For LiBr (rock salt), the pressure giving a Grüneisen parameter of 1.451 within 0.020 is sought by calculation (PBEsol, VASP 6.6.1). Only the following settings are open for runs: 0, 5, 10 and 15 GPa.

Initial setting 0 GPa. Result: 1.925.

The starting setting was the end of the available range, and its value was too high. The search can move in one direction only. Next: 10 GPa, giving 1.461. The target was 1.451, and this result is within tolerance. Done.